The task is to find the strain along [0001] under uniaxial stress at which the transverse strain of Hf3CN2 (P-3m1) reaches 0.267 %, within 0.050 %. We answer this with PET-OMat-S calculations in UPET 0.3.1. In this workflow the setting can take the values -2, -1, +1 and +2 % and nothing in between.

We start at -2 % and obtain 0.537 %. So far the result is too high, and a crystal that is stretched in one direction usually shrinks across it. The search therefore moves to +1 %, on the side that corrects this, and obtains -0.256 %. Fitting a straight line to the last two runs places the target at about -1.0 %. We take -1 %, the nearest available setting, which yields 0.267 %. That is close enough: 0.267 % at -1 %. The search is finished after three runs.